# Biaxial strain in the (0001) plane as a means to set the volume per atom of BaGaAg2 (R-3m)

At which biaxial strain in the (0001) plane does the volume per atom of BaGaAg2 (R-3m) come to 26.54 Å³, within 0.03 Å³? This is answered with PET-MAD-S 1.6 in UPET. Values can be obtained at 0, +0.5, +1 and +1.5 %, but not in between.

The first setting is 0 %. It gives 26.33 Å³. So far the value is too low. It is known that stretching a crystal usually gives it more volume. The search therefore moves to +0.5 %, which gives 26.47 Å³. The result moved the right way, not far enough. The search goes on to +1 %, which gives 26.64 Å³. No setting meets the target of 26.54 Å³. It lies between the results for +0.5 % and +1 %, which are neighbours. Both miss the tolerance. The nearest result is 26.47 Å³, from +0.5 %. Linear interpolation puts the target at about +0.71 %.